This search targets a substitution energy of 3.56 eV, within 0.20 eV, among 12 potassium-doped crystals. Each candidate is calculated separately with PBEsol in the unnamed code.

Below, each candidate is given with its change in volume per atom from prior calculations.

| candidate | crystal structure | defect | change in volume (%) |
|---|---|---|---|
| SrO2 | Cmcm | K-doped, cell of 36 atoms | 1.258 |
| Ba3Al3Ga2 | P6_3/mmc | K-doped, cell of 32 atoms | 0.001 |
| Cs3RbF4 | Pm-3m | K-doped, cell of 32 atoms | -0.637 |
| Ca5P8 | C2/m | K-doped, cell of 26 atoms | 1.823 |
| SrPt3P | P4/nmm | K-doped, cell of 30 atoms | -0.207 |
| SrRuO3 | Imma | K-doped, cell of 30 atoms | -0.410 |
| SrMoO4 | I4_1/a | K-doped, cell of 48 atoms | 1.066 |
| LaAlO3 | R-3c | K-doped, cell of 40 atoms | -0.161 |
| MoP | WC type | K-doped, cell of 36 atoms | 2.679 |
| BaSrTi2O6 | Cm | K-doped, cell of 40 atoms | -0.730 |
| CsAgF3 | I4/mcm | K-doped, cell of 30 atoms | -1.533 |
| CsMn2P2 | I4/mmm | K-doped, cell of 25 atoms | -1.535 |

Among potassium-doped crystals, previous calculations indicate that those with a larger change in volume per atom tend to have a higher substitution energy. The search uses this trend.

For K-doped CsAgF3, the first candidate, the substitution energy comes out as 0.21 eV.

The result falls short of the target. We turn to K-doped Ba3Al3Ga2, whose change in volume per atom is larger at 0.001 %, and obtain 1.33 eV.

Since the value lies below the target, we choose K-doped SrO2, a crystal with a larger change in volume per atom (1.258 %). It returns 3.66 eV.

With the target of 3.56 eV met, this crystal is the one sought, found after three runs.